Tuning the volume per atom of MnO2 (Pnma) through the biaxial strain in the (001) plane

Using PBE in VASP, we determine the biaxial strain in the (001) plane at which MnO2 (Pnma) attains a volume per atom of 10.324 Å³, to within 0.020 Å³. We compute this quantity only at -3, -1.5, 0, +1.5 and +3 %.

The first run, at -3 %, gives 10.008 Å³. Because stretching a crystal usually gives it more volume and the present value is too low, we choose 0 % as the next setting. It gives 10.221 Å³. From a linear estimate, the target lies at about +1.5 %. The nearest setting we can use is +1.5 %, and it yields 10.312 Å³. With this value inside the tolerance around the target of 10.324 Å³, the search concludes.